## Which of the films with (001) faces has the wanted ionisation energy?

The aim here is to find, among 14 films with (001) faces, one with an ionisation energy of 8.7 eV to within 0.2 eV. Each candidate is calculated in turn using r2SCAN+D3(BJ)-ATM in the unnamed code. The table below summarizes what earlier calculations give for the band gap of each candidate.

```
candidate,crystal structure,film,band gap (eV)
Mg4Zn3O7(001),C2/m,13.4 Å,2.25
YSc2N3(001),Cmcm,7.0 Å,0.69
NbGaO4(001),P2/c,4.9 Å,3.08
SiO2(001),P4_2/mnm,4.0 Å,2.87
Zr5Si5Se4O16(001),–,"13 Å, Se at the surface",0.70
LaBiO4(001),C2/c,10.3 Å,1.12
ThGeO4(001),I4_1/a,11.5 Å,4.54
Zr5Si5S4O16(001),–,"13 Å, S at the surface",1.68
LaScO3(001),Pnma,11.3 Å,4.13
ZrSiO4(001),–,"13 Å, O at the surface",4.58
Cs2O(001),Pnnm,10.5 Å,0.67
CaSO4(001),Cmcm,10.5 Å,6.35
ScN(001),rock salt,11.3 Å,0.37
Li2TiF6(001),P4_2/mnm,18.1 Å,5.14
```

Looking at earlier results for films with (001) faces, a larger band gap usually comes with a higher ionisation energy. The search makes use of this. We begin with ScN(001), whose ionisation energy comes out as 3.7 eV. Too low, so a larger band gap is called for. The next choice is Li2TiF6(001), at 5.14 eV, and it yields 8.8 eV. That settles it: this is the crystal the search set out to find.